**Locating the share of W replaced by Mo at which W2SeS3 (single layer) attains a prescribed electron affinity**

We ask what share of W replaced by Mo brings the electron affinity of W2SeS3 (single layer) to 3.96 eV, allowing a deviation of 0.02 eV. The answer is sought through calculations with SCAN in VASP 6.6.1. It should be said that the structures were not relaxed in these calculations but had been relaxed beforehand with LDA. The search is confined to the settings 0, 25, 50, 75 and 100 %, since these are the only ones at which a run can be made.

The first run, at 0 %, gives 3.68 eV.

The search began at an end of the available settings, where the result proved too low. With every remaining option on the opposite side, the natural next step was 25 %, and it produced 3.81 eV.

A linear estimate from the last two results places the target at about 54 %, so the next run is made at 50 %, the closest setting available, and gives 3.91 eV.

Since the last step moved towards the target without reaching it, the setting is carried on to 75 %, which yields 3.95 eV.

This lies within the tolerance, and the search ends here.